A target defect formation energy among point defects in crystals that contain lithium

MACE-MPA-0 calculations in MACE 0.3.16 are run on 12 point defects in crystals that contain lithium, one at a time, until one shows a defect formation energy of 4.48 eV within 0.20 eV.

Each candidate's outward shift of the neighbours is already available from earlier calculations, as shown here.

| candidate | crystal structure | defect | mean outward shift of neighbours (Å) |
|---|---|---|---|
| Li2CdGeO4 | C222_1 | Cd vacancy, cell of 31 atoms | 0.1 |
| Li3BiO4 | P2/c | Li vacancy (site 2 of 3), cell of 31 atoms | 0.1 |
| Li3N | P6_3/mmc | Li-on-N antisite, cell of 24 atoms | 0.2 |
| Li2BiAsO6 | R3 | Li-on-As antisite, cell of 40 atoms | 0.2 |
| LiNbO3 | R3c | Li vacancy, cell of 39 atoms | 0.1 |
| Li2ZrTeO6 | R3 | Te-on-Li antisite (site 2 of 2), cell of 40 atoms | 0.2 |
| Li5Tl2 | R-3m | Li vacancy (site 1 of 3), cell of 27 atoms | 0.0 |
| Li2O | R-3m | Li vacancy, +1.6% biaxial strain in the (111) plane, cell of 23 atoms | 0.1 |
| Ba3LiRu2O9 | P6_3/mmc | O vacancy (6-fold site), cell of 29 atoms | 0.0 |
| Li2SnN2 | P-3m1 | Sn vacancy, cell of 44 atoms | 0.2 |
| Li2TaNbS6 | R3 | Nb-on-Li antisite (site 2 of 2), cell of 30 atoms | -0.1 |
| KLi4NbO5 | P-1 | O vacancy (site 3 of 5), cell of 43 atoms | 0.2 |

Earlier results for point defects in crystals that contain lithium show that those with a larger outward shift of the neighbours mostly have a higher defect formation energy. This guides the choice. We begin with the O vacancy in KLi4NbO5. Its defect formation energy comes out as 5.60 eV. To bring the value down, the next choice has a smaller outward shift of the neighbours: the Cd vacancy in Li2CdGeO4, with 0.1 Å, giving 4.57 eV. With this result, the crystal fits the target of 4.48 eV, and no further candidates are needed. The search took two runs.